Which strain along [110] under uniaxial stress brings the mean nearest-neighbour distance of Si3Sn (P-4m2) to 2.4580 Å, within 0.0004 Å? Calculations with PET-OMat-S in UPET 0.3.1 can answer this. The available settings are limited to 0, +0.75, +1.5 and +2.25 %, so the answer has to be taken from among these.

At 0 %, the calculation gives 2.4521 Å.

At this point the result is too low. It is known that stretching a crystal usually moves its atoms apart, so the search moves to +0.75 %. This gives 2.4549 Å.

A straight line through the last two runs reaches the target at about +1.58 %. The nearest available setting is +1.5 %, which gave 2.4578 Å.

This lies within the tolerance, so the search ends here.